The task is to find the strain along [110] under uniaxial stress at which GaBAs2 (P-4m2) has a Poisson's ratio of 0.236, to within 0.001. The calculations use PBEsol in Quantum ESPRESSO 7.5. Keep in mind that runs are possible only at -3.6, -2.4, -1.2 and 0 %.

The first run, at 0 %, gives 0.218. With the first run at one end of the range giving too low a value, the search can only continue toward the other end. The next step is -2.4 %, which yields 0.226.

Right direction, not yet far enough. Going on to -3.6 % gives 0.236. So the answer is -3.6 %, giving 0.236. It took three runs to get there.